Looking for the strain along [0001] under uniaxial stress that puts the mean nearest-neighbour distance of HfSiC2 (P3m1) at 1.938 Å to within 0.001 Å, using PBEsol calculations in ABINIT. The available settings are limited to -2, -1, 0, +1 and +2 %, and the answer must be sought among these.

First run at +1 %: 1.947 Å.

The value so far is too high. Since stretching a crystal usually moves its atoms apart, the next run uses 0 %, which gives 1.944 Å.

Going by a linear estimate, about −2.0 %. The nearest setting is −2 %, giving 1.938 Å.

Close enough to 1.938 Å, so we're done.